The volume per atom of Zn2Cd4TeS5 (P3m1) was calculated with VASP 6.6.1 at the PBE level for several values of the pressure, until a value of 25.406 Å³ was reached within 0.040 Å³. Runs can be performed only at the settings 0, 0.5, 1 and 2 GPa, and no intermediate values are accessible.

The search was started at 2 GPa, where 24.742 Å³ was found. The value obtained so far was too low. Since pressure lowers the volume per atom, the search moved to 1 GPa, which gave 25.158 Å³. From a straight line through the two most recent points, the target is expected at about 0.40 GPa. The run at 0.5 GPa, the nearest available setting, yielded 25.381 Å³. This is within the tolerance, and the search was therefore ended.